# Identification of a crystal with a specified formation energy among crystals that contain lead

Among 15 crystals that contain lead, a crystal is sought whose formation energy is -1.24 eV/atom, to within 0.10 eV/atom. For this purpose the formation energy is calculated candidate by candidate with PBEsol using Quantum ESPRESSO 7.5.

Earlier calculations provide the volume per atom for every candidate. These values are collected in the following table.

```
candidate     structure  volume per atom (Å³)
CdSnPbCl6          P312                 27.81
PbS         zinc blende                 34.90
Si5GePb2             Cm                 24.33
CsPbI3             Amm2                 47.01
Pb2SeS             Imma                 27.00
CaPb3Se2S2         R-3m                 26.34
Si2GePbO8          P3m1                 20.84
BaZr2PbO6          Amm2                 14.55
Hf2GePbO6        P4/mmm                 13.69
CsKPbO3          P2_1/m                 20.29
MgSnPbS3           P3m1                 22.36
BaTi2PbO6          Pmm2                 12.48
HfPbO3             I4/m                 16.64
BaZr2PbO6        P4/mmm                 14.43
Si2Pb9C5             Pm                 21.90
```

The selection makes use of the observation, from earlier results for crystals that contain lead, that a larger volume per atom is mostly accompanied by a higher formation energy. The calculation is first performed for HfPbO3, yielding a formation energy of -2.55 eV/atom. The value is too low. The next candidate is therefore Pb2SeS, whose volume per atom is larger, at 27.00 Å³, and for which -0.54 eV/atom is obtained. A linear estimate from the last two results puts the target at a volume per atom of about 23.39 Å³. The closest remaining candidate is Si5GePb2 (24.33 Å³), for which 0.29 eV/atom is obtained. The result for Si5GePb2 moved away from the target, contrary to the rule of thumb, so the volume per atom evidently does not account for everything. The search is continued. To lower the result, a crystal with a smaller volume per atom is required, and CsKPbO3, with 20.29 Å³, is selected. It gives -1.30 eV/atom. With this, the crystal that was sought has been found.